## Determination of the biaxial strain in the (0001) plane at which NiB (NiAs type) reaches a target maximum zone-centre phonon frequency without LO shift

This search determines the biaxial strain in the (0001) plane that brings the maximum zone-centre phonon frequency without LO shift of NiB (NiAs type) to 1130 cm⁻¹, within 8 cm⁻¹. Calculations use PBEsol and are performed in VASP. Runs are available only at the following settings: 0, +1, +2 and +3 %.

The first run is made at 0 % and gives 1017 cm⁻¹.

The first run used a setting at one end of the available range and gave a value below the target. Only settings on one side remain. The next run uses +1 % and gives 1074 cm⁻¹.

The last two results, joined by a straight line, put the target near +2.0 %. The run is made at +2 %, the closest available setting, and gives 1131 cm⁻¹.

The search is terminated: the tolerance is satisfied after three runs.

The following table lists the runs above in the order in which they were made.

| strain (%) | max. phonon at Γ, no LO shift (cm⁻¹) |
|---|---|
| 0 | 1017 |
| 1 | 1074 |
| 2 | 1131 |